### Finding the biaxial strain in the (001) plane that gives ZrHfO4 (P-4m2) the wanted strain normal to the plane

This search looks for the biaxial strain in the (001) plane that gives ZrHfO4 (P-4m2) a strain normal to the plane of 0.51 %, within 0.08 %. All runs use PBEsol in VASP. Only a fixed set of settings is available for runs, namely -1.6, -0.8, +0.8 and +1.6 %.

The first run, at −0.8 %, gives 0.36 %.

So far the result is too low. The physics helps here: a crystal that is stretched in a plane usually gets thinner across it. Following that, we go to −1.6 %, which gives 0.75 %.

So the target of 0.51 % is bracketed by two neighbouring settings, −1.6 % and −0.8 %, without either being close enough. The closest result is 0.36 %, for −0.8 %. A linear estimate between the two puts the crossing at about −1.11 %.